### On the choice of biaxial strain in the (11-20) plane for a given density of WN (WC type)

The question addressed is which biaxial strain in the (11-20) plane brings the density of WN (WC type) to 16.35 g/cm³, within 0.01 g/cm³. Answers are obtained from SCAN calculations carried out in VASP 6.6.1. Within this study, a crystal can be evaluated at -1.5, -1, -0.5 and 0 % only.

The search begins at -0.5 %, where the result is 16.45 g/cm³.

So far the value is too high. It is known that stretching a crystal usually lowers its density. The search therefore moves to 0 %, and the result is 16.35 g/cm³. The target is reached at 0 %, where the calculated value is 16.35 g/cm³.